## Screening crystals that contain magnesium for a target band gap

Which of these 16 crystals that contain magnesium has a band gap of 6.96 eV, within 0.30 eV? I calculated the band gap one candidate at a time with revPBE+D3(BJ) in CP2K 2026.2. We already have the formation energy for all candidates from earlier calculations:

| candidate | structure | formation energy (eV/atom) |
|---|---|---|
| Mg5Zn2O7 | I4/mmm | -2.28 |
| MgGeP2 | I-42d | -0.28 |
| MgZn4O5 | R3m | -1.57 |
| Mg5Cd2O7 | I4/mmm | -2.09 |
| MgZnCd2Te4 | I-4 | -0.41 |
| MgF2 | fluorite | -3.32 |
| MgSiO3 | C2/m | -2.73 |
| MgF2 | rutile | -3.42 |
| Mg2As2O7 | C2/m | -1.60 |
| MgPbS2 | P4/mmm | -1.02 |
| MgCdTe2 | I-42d | -0.52 |
| Mg3CdF8 | C2/m | -3.06 |
| MgF2 | Pa-3 | -3.39 |
| MgSnS2 | P4/mmm | -1.03 |
| Mg2GeSnO6 | R3 | -2.00 |
| MgF2 | Imma | -3.21 |

Past results on crystals that contain magnesium point one way. A higher formation energy usually comes with a smaller band gap, and that helps decide what to try. Starting with MgZnCd2Te4, the calculated band gap is 1.34 eV. The result is below the target, so the next candidate should have a lower formation energy. Mg3CdF8 has -3.06 eV/atom and comes out at 5.17 eV. Too low. Going to a lower formation energy, I picked MgF2 (rutile) (-3.42 eV/atom), which gives 6.84 eV. This result fits, so this crystal is the answer and the search ends.